Target for Pt (fcc): a lattice parameter a of 3.948 Å, within 0.003 Å. I change the pressure and calculate each setting with PET-OMat-S in UPET. Runs are possible at 0, 1.5, 3 and 6 GPa and at no other setting.

Starting at 0 GPa, I get 3.969 Å. Result is too high. From physics, pressure usually shortens the lattice parameters. Next I ran 1.5 GPa, and it gave 3.962 Å.

Right direction, not far enough. Next is 6 GPa, further on, which gives 3.938 Å. A straight line through the last two runs reaches the target at about 4.1 GPa. The nearest setting available is 3 GPa, which gives 3.954 Å. End of search, no setting found. The results for the neighbouring settings 3 GPa and 6 GPa bracket 3.948 Å, yet both miss the tolerance. Best is 3 GPa, giving 3.954 Å. By linear interpolation the target would sit near 4.1 GPa.